Our target is a volume per atom of 16.19 Å³ for TiSiGeO6 (P2), with a tolerance of 0.02 Å³. The setting we vary is the biaxial strain in the (001) plane, and each run uses r2SCAN in VASP. The available settings are -3, -2, -1 and 0 %. Calculations at any other setting cannot be requested.

A first run at 0 % yields 16.63 Å³. So far the result is too high, and stretching a crystal usually gives it more volume. The search therefore moves to -1 %, on the side that corrects this, and obtains 16.49 Å³.

The linear estimate from the last two runs is about -3.1 %, so the next run is at -3 %, the nearest available setting. It gives 16.19 Å³. With that, the target is reached within the tolerance and the workflow stops.

For reference, all of the runs are collected here in the order they were carried out.

```
strain (%)  volume per atom (Å³)
0                          16.63
-1                         16.49
-3                         16.19
```